**Adjusting biaxial strain in the (0001) plane to set the volume per atom of SiS2 (CdI2 type)**

The question was at which biaxial strain in the (0001) plane the volume per atom of SiS2 (CdI2 type) reached 19.033 Å³, within 0.060 Å³. It was answered with rVV10 calculations in the unnamed code. Runs were available for -1.5, 0, +1.5 and +3 %, and only for these.

At 0 %, the starting point, the result was 18.658 Å³. The result up to this point was too low, and stretching a crystal usually gives it more volume. The search accordingly moved to +1.5 %, where the value was 19.066 Å³. This was within the tolerance, and the search ended after two runs.